Finding the biaxial strain in the (001) plane at which TiAl6Mo (P4/mmm) reaches the wanted volume per atom

Goal: the biaxial strain in the (001) plane at which the volume per atom of TiAl6Mo (P4/mmm) reaches 14.81 Å³, within 0.04 Å³. Calculations with PBEsol in VASP answer this. At present, runs can be done only at -3.6, -2.4, -1.2 and 0 %.

Starting at -3.6 % gives 14.23 Å³.
It is known that stretching a crystal usually gives it more volume. With the value too low, the next setting is -1.2 %, and it gives 14.81 Å³.
That lies within tolerance of the target of 14.81 Å³. The search ends after two runs.